# A bulk modulus to order: picking from crystals that contain chlorine

The goal is a crystal with a bulk modulus of 28.49 GPa, within 2.00 GPa, from a pool of 11 crystals that contain chlorine. Calculations with PET-MAD-S 1.6, run in UPET 0.3.1, check the candidates one by one. From earlier calculations, the volume per atom of each candidate is already known:

```
candidate    structure  volume per atom (Å³)
LiTaNCl          P-6m2                  13.2
NaAgCl2         P4/mmm                  21.8
Sc2PCl3         P4/mmm                  22.9
Na2Hf3Cl8          R3m                  23.3
Cs2LiLaCl6       Fm-3m                  30.7
Cs2SnBr3Cl3        R3m                  34.4
Hf2SeSCl4       P4/mmm                  31.3
BaCa3Cl4F4        I4mm                  19.0
TlCl              Cmcm                  30.8
Cs3Rb2Cl5       P4/mmm                  33.5
CsRbCl2         P4/mmm                  33.0
```

The search is guided by earlier results for crystals that contain chlorine, in which a larger volume per atom usually came with a lower bulk modulus.

We begin with Cs3Rb2Cl5. Its bulk modulus comes out as 18.07 GPa.

Since the result is too low, the search turns to Cs2LiLaCl6, whose volume per atom is smaller at 30.7 Å³. Its result is 20.97 GPa.

A straight line through the last two results puts the target at a volume per atom of about 23.4 Å³. Of the crystals left, Na2Hf3Cl8 comes nearest, at 23.3 Å³, and gives 35.50 GPa.

With a target of 28.49 GPa, the search comes up empty. Judging by the results and the rule that shaped the search, a suitable crystal would need a volume per atom between 23.3 Å³ and 30.7 Å³. Among the candidates not yet tried, none lies in that band. The nearest result remains that of Na2Hf3Cl8, at 35.50 GPa.